### Finding the thickness of a film with (10-10) faces that gives Ru (hcp) the wanted density of states near the Fermi level

This search looks for the thickness of a film with (10-10) faces that gives Ru (hcp) a density of states near the Fermi level of 1.33 states/eV per atom, within 0.02 states/eV per atom. All runs use PBE in CP2K 2026.2. The available settings are 4.7, 7.1, 9.4 and 11.8 Å, and no others can be run.

Starting at 4.7 Å, we get 1.52 states/eV per atom. With the first run at one end of the range and its value too high, the remaining choices all lie on one side. Running 9.4 Å gives 1.34 states/eV per atom. That lands within the tolerance, so we are done after two runs.